This search covers 11 point defects in crystals that contain titanium. The aim is a defect formation energy of 3.618 eV, with a tolerance of 0.200 eV, and the defect formation energy is computed with PET-MAD-S 1.6+D3(BJ) in UPET for one candidate at a time.

Previous calculations supply the outward shift of the neighbours of each candidate. They are summarised in the following table.

```
candidate,crystal structure,defect,mean outward shift of neighbours (Å)
TiSiC2,P6_3mc,"Si-on-C antisite (next to 3 Si and 1 Ti), cell of 32 atoms",0.30
Mg2ZrTiS6,R3,"Mg-on-Zr antisite, cell of 40 atoms",0.01
TiSn2Se3S3,P3m1,"S-on-Sn antisite (site 1 of 2), cell of 36 atoms",-0.08
TiSn2Se6,P-3m1,"Sn-on-Ti antisite, cell of 36 atoms",0.10
ZrTiPb2O6,P4mm,"Ti-on-Pb antisite, cell of 30 atoms",-0.14
TiS3,P2_1/m,"S vacancy (site 3 of 3), −1% biaxial strain in the (001) plane, cell of 31 atoms",-0.93
Ti2Pt2SiGe,R3m,"Ge-on-Ti antisite (site 1 of 2), cell of 24 atoms",-0.01
HfTiO4,I-4m2,"Ti-on-Hf antisite, −1.6% biaxial strain in the (001) plane, cell of 30 atoms",-0.09
TiZn,CsCl type,"Ti vacancy, cell of 31 atoms",-0.21
Zr2TiSe4S2,P3m1,"Se vacancy (site 2 of 4), cell of 35 atoms",0.13
Hf4TiSe10,P-3m1,"Se vacancy (site 5 of 5), cell of 44 atoms",0.26
```

Among point defects in crystals that contain titanium, a larger outward shift of the neighbours has mostly gone together with a higher defect formation energy in earlier results. That trend helps decide which candidate to try next. The first candidate is the Ti vacancy in TiZn, and its defect formation energy comes out as 1.354 eV. This falls short of the target. A candidate with a larger outward shift of the neighbours is needed, and the Se vacancy in Hf4TiSe10, with an outward shift of the neighbours of 0.26 Å, gives 3.770 eV. That matches the target of 3.618 eV within the tolerance, and the search ends after two runs.